The aim is to find, among 14 crystals of space group R3, one with a maximum zone-centre phonon frequency without LO shift of 516.8 cm⁻¹, within 20.0 cm⁻¹. Candidates are calculated one after the other with MACE-MPA-0 in MACE. Each candidate has a mean nearest-neighbour distance from earlier calculations. These are listed below.

```
candidate	mean nearest-neighbour distance (Å)
Mg2HfGeO6	1.9773
ScTi2BiO6	2.0569
CsNiP3O9	1.6787
La5LuO9	2.3522
ScGa5N6	1.9675
LaSc2InO6	2.1403
Li2TaNbO6	1.9462
CoNi2TeO6	1.9918
Ti3VO6	2.0033
WMoN2	2.1705
ScTi2FeO6	1.9663
Li2TaPO6	1.8119
Na2NbBiO6	2.1019
Zr3Sn3N8	2.0831
```

For crystals of space group R3, earlier results link a larger mean nearest-neighbour distance to a lower maximum zone-centre phonon frequency without LO shift in most cases. Candidates are chosen with this in mind. The search starts with CsNiP3O9, which gives 1190.5 cm⁻¹. The value is too high. The candidate LaSc2InO6 has a larger mean nearest-neighbour distance, 2.1403 Å, and its result is 586.1 cm⁻¹. A straight line through the last two results puts the target at a mean nearest-neighbour distance of about 2.1932 Å. Of the remaining candidates, WMoN2 comes nearest (2.1705 Å) and gives 618.9 cm⁻¹. Contrary to the rule of thumb, WMoN2 lies further from the target. Factors other than the mean nearest-neighbour distance play a part. The search goes on. Since the value is above the target, the search moves to a larger mean nearest-neighbour distance. La5LuO9, at 2.3522 Å, yields 525.2 cm⁻¹. This crystal is the one sought, and the search stops after four runs.